The strain along [111] under uniaxial stress at which AlNi (CsCl type) reaches a target volume per atom

This entry records a search for the strain along [111] under uniaxial stress that brings the volume per atom of AlNi (CsCl type) to 11.97 Å³, with a tolerance of 0.01 Å³. Each run uses PBE in CP2K 2026.2. Results can only be obtained for -2, -1, 0, +1 and +2 %.

A first run at +2 % yields 12.26 Å³. At this stage the result is too high. It is known that stretching a crystal usually gives it more volume, so the search moved to 0 %, which gave 12.12 Å³. A straight line through the last two runs reaches the target at about −2.1 %. The nearest available setting is −2 %, which gives 11.97 Å³. This meets the target within the tolerance, so the search is complete after three runs.